For LaCl3 (P6_3/m), the biaxial strain in the (0001) plane is sought at which the band gap comes to 4.03 eV, with a tolerance of 0.01 eV. Each run uses WC as implemented in FLEUR. The crystal structures had been relaxed beforehand with PBEsol. The available runs are restricted to the settings -4.5, -3, -1.5 and 0 %.

The initial run is made at −1.5 % and gives 3.97 eV.

The result lies below the target. To establish the direction, a second calculation is carried out at 0 %, which yields 3.92 eV.

Drawing a straight line through the two most recent results gives about −3.3 % for the target. The run at −3 %, the nearest available setting, gives 4.01 eV.

The direction of the last step was correct, but the target was not reached. Continuing to −4.5 % gives 4.03 eV.

The value is within the tolerance of the target, so the search stops here, after four runs in total.

A record of all runs, in the sequence performed, is given in the table below.

| strain (%) | band gap (eV) |
|---|---|
| −1.5 | 3.97 |
| 0 | 3.92 |
| −3 | 4.01 |
| −4.5 | 4.03 |